Identifying a crystal with a given electronic permittivity among crystals that contain boron

The target is an electronic permittivity of 4.62 ± 0.10. Among 8 crystals that contain boron, candidates are calculated one by one using r2SCAN (unnamed code). Geometries were taken from a preceding PBEsol relaxation.

The band gap of the candidates, known from previous calculations, is listed below.

| candidate | structure | band gap (eV) |
|---|---|---|
| B6PN5 | P31m | 4.00 |
| B2PN | Cm | 2.15 |
| AlB2N3 | P3m1 | 4.20 |
| BC2N | P222_1 | 2.47 |
| ScB2N3 | P3m1 | 1.68 |
| BN | wurtzite | 5.72 |
| B6P5N | P31m | 0.98 |
| B3P2N | Cmc2_1 | 1.89 |

For crystals that contain boron, a lower electronic permittivity is mostly found together with a larger band gap, according to earlier results. Candidates are chosen accordingly.

1. Starting with B3P2N, the electronic permittivity is 8.07.
2. Since the result is too high, the next candidate has a larger band gap. BN, with 5.72 eV, gives 4.46.
3. The result is too low. Next is a crystal with a smaller band gap: AlB2N3, with 4.20 eV. It gives 4.64.

This crystal meets the criterion. The search ends after three runs.